We want to find the pressure at which Mg5ZnO6 (Cmmm) has a lattice parameter c of 4.1721 Å, within 0.0030 Å. The runs are done with rigid-ion Morse in LAMMPS. Keep in mind that calculations are available only at 0, 2.5, 5 and 7.5 GPa, so the answer has to be one of these settings.

The calculation at 0 GPa comes out at 4.2284 Å. So far the result is too high. Recall that pressure usually shortens the lattice parameters. Following that, we try 2.5 GPa next and obtain 4.2084 Å.

Fitting a straight line to the last two results suggests 7.0 GPa. Rounding to the nearest available setting, we run 7.5 GPa and get 4.1727 Å. The target is met within the tolerance, and the search is complete.